Finding the biaxial strain in the (11-20) plane that gives AlGaO3 (R3c) a chosen strain normal to the plane

Using MACE with MACE-MPA-0, runs at several values of the biaxial strain in the (11-20) plane are made until the strain normal to the plane of AlGaO3 (R3c) is within 0.1 % of 0.8 %. Runs are available only at the following settings: -2, -1, +1 and +2 %.

The first calculation is done at +2 % and comes out at −1.4 %. So far the result is too low. It is known that a crystal that is stretched in a plane usually gets thinner across it, which points the search toward +1 %. That run gives −0.7 %.

A linear estimate from the last two runs points to about −1.1 %. The run is made at −1 %, the nearest available setting, and yields 0.7 %. This result is close enough to the target of 0.8 %, and the search stops after three runs.

Each run described above appears in the table below, in the order in which it was carried out.

\begin{tabular}{lr}
\hline
strain (\%) & normal strain (\%) \\
\hline
2 & -1.4 \\
1 & -0.7 \\
-1 & 0.7 \\
\hline
\end{tabular}